To identify which of 12 films with (11-20) faces reaches an ionisation energy of 6.2 eV within 0.1 eV, the ionisation energy is calculated candidate by candidate with r2SCAN as implemented in the unnamed code. The following table lists the candidates together with their band gap, taken from earlier calculations.

| candidate | crystal structure | film | band gap (eV) |
|---|---|---|---|
| Ca2BrCl3(11-20) | P-6m2 | 4.7 Å | 5.39 |
| MgGaInO4(11-20) | R3m | 5.0 Å | 2.10 |
| Hf2CN4(11-20) | P-3m1 | 3.5 Å | 1.91 |
| Mg2ZnCdO4(11-20) | P3m1 | 5.0 Å | 2.24 |
| Al4C3(11-20) | R-3m | 6.6 Å | 1.74 |
| Ga2AsP(11-20) | R3m | 7.8 Å | 1.40 |
| RbSbF6(11-20) | R-3 | 3.9 Å | 6.69 |
| GaIn4P5(11-20) | R3m | 6.1 Å | 0.90 |
| AlGaBi2(11-20) | P3m1 | 4.5 Å | 1.40 |
| AlInSbAs(11-20) | P3m1 | 10.8 Å | 1.23 |
| KBrO3(11-20) | – | 12 Å, O at the surface | 4.57 |
| Sr2ScBiO6(11-20) | R-3 | 5.8 Å | 1.83 |

In earlier results for films with (11-20) faces, crystals with a larger band gap were mostly found to have a higher ionisation energy, and this was taken into account in choosing the next candidate.

For Ga2AsP(11-20), the first crystal calculated, the ionisation energy comes out as 5.4 eV.

To raise the result, a crystal with a larger band gap is selected: Mg2ZnCdO4(11-20) (2.24 eV). Its calculation yields 5.8 eV.

This result is too low, so a crystal with a larger band gap is taken next: Ca2BrCl3(11-20), with a band gap of 5.39 eV. It gives 7.0 eV.

To lower the result, a crystal with a smaller band gap is selected: KBrO3(11-20) (4.57 eV). Its calculation yields 6.8 eV.

No further crystal was identified. From the results obtained so far and the rule used to guide the search, the desired crystal is expected to have a band gap between 2.24 eV and 4.57 eV, yet none of the remaining candidates falls in this interval. The closest value was found for Mg2ZnCdO4(11-20), at 5.8 eV.